Among 14 crystals that contain chromium, we look for one with a volume per atom of 16.29 Å³, within 0.50 Å³, calculating the volume per atom with PBEsol in the unnamed code for one candidate at a time.

Below, the candidates are listed together with their known mean atomic mass.

```
candidate    structure  mean atomic mass (u)
TiCr2      cubic Laves                 50.62
Cr2CuTe4        spinel                 96.85
Cr2GaC        P6_3/mmc                 46.43
LuCrAsO         P4/nmm                 79.47
CrSe         CsCl type                 65.48
CrMo3       Cu3Au type                 84.96
CrGe         rock salt                 62.31
Cr2FeS4         spinel                 41.15
CrO2         CdI2 type                 28.00
CrO2          P6_3/mmc                 28.00
CrO2            rutile                 28.00
CrAgSe2            R3m                 79.45
Cr3As           I4/mmm                 57.73
CsCr3Sb5        P6/mmm                 99.74
```

In earlier results for crystals that contain chromium, candidates with a higher mean atomic mass mostly also had a larger volume per atom, so we let the mean atomic mass steer the search.

1. We begin with CrO2 (rutile), whose volume per atom comes out at 9.29 Å³.
2. The result falls short of the target, which points to a higher mean atomic mass. We therefore take CrGe (62.31 u) and obtain 15.01 Å³.
3. Drawing a straight line through the last two points, we expect the target at a mean atomic mass of roughly 69.99 u. CrSe, at 65.48 u, is the nearest of those remaining and gives 16.46 Å³.

This meets the target of 16.29 Å³ within the tolerance, so the search ends with this crystal.